Adjusting the pressure to set the elastic constant C11 of OsO2 (rutile)

At which pressure does the elastic constant C11 of OsO2 (rutile) reach 315.78 GPa, within 0.90 GPa? We answer this with PET-OMAD-S calculations in UPET. The calculations are limited to a fixed set of settings, namely 0, 2.5, 5 and 7.5 GPa.

At 0 GPa, the starting point, the result is 307.91 GPa. Next came 5 GPa, which gave 321.06 GPa. It was chosen because the first run, made at the outermost setting, had produced a value that was too low, leaving only the settings on one side. From a linear estimate based on the last two runs, the target lies at about 3.0 GPa. Running at 2.5 GPa, the nearest available setting, yields 315.54 GPa. That is within the tolerance, so the search stops here.